The target is a density of 3.90 g/cm³, within 0.06 g/cm³. The candidates are 10 crystals that contain potassium. They are calculated one after the other with PBEsol in Quantum ESPRESSO 7.5. Already known for all candidates is the mean atomic mass, listed here:

```
candidate,mean atomic mass (u)
KNaBr2 (P4/mmm),55.47
KBaGeO3F (P-6m2),45.15
KAlSiO4 (P31c),22.59
K2CaZnF6 (P4/mmm),29.76
RbKSn2O3 (R-3m),58.57
Rb2KCrF6 (Fm-3m),37.60
KZnAs (P6_3/mmc),59.80
KLaHf2O6 (P4/mmm),63.10
KTcO4 (I4_1/a),33.35
RbK5I6 (C2/m),86.86
```

For crystals that contain potassium, mean atomic mass and density mostly rise together in earlier results. A higher mean atomic mass thus points to a higher density. This rule is limited to crystals that contain potassium.

For the first candidate, KLaHf2O6, the density is 7.73 g/cm³. The result is above the target, so we pick a crystal with a lower mean atomic mass. This is KAlSiO4, with 22.59 u. It yields 2.60 g/cm³. Drawing a straight line through the last two points gives a mean atomic mass near 32.86 u. KTcO4, at 33.35 u, is the nearest remaining choice. It yields 3.32 g/cm³. A straight line through the last two results puts the target at a mean atomic mass of about 42.02 u. Of the remaining candidates, KBaGeO3F comes nearest, at 45.15 u. It gives 3.56 g/cm³. A linear estimate from the last two results points to a mean atomic mass of about 61.87 u. The closest candidate left is KZnAs, with 59.80 u. Its result is 3.86 g/cm³. This crystal meets the target. No further candidates are needed.